Our aim was to tune the biaxial strain in the (100) plane until the volume per atom of Hg3Bi2S2Cl8 (C2/m) came within 0.1 Å³ of 26.5 Å³. All runs were done in UPET 0.3.1 with PET-MAD-S 1.6+D3(BJ). Only the settings -0.8, 0, +0.8 and +1.6 % were possible for the runs.

At 0 %, the result is 26.7 Å³.

So far the value is too high. We know that stretching a crystal usually gives it more volume, so the next step was −0.8 %, which gave 26.4 Å³.

This is close enough to 26.5 Å³, and we are done after two runs.

An interpolation between the runs puts the exact value of 26.5 Å³ at about −0.533 %.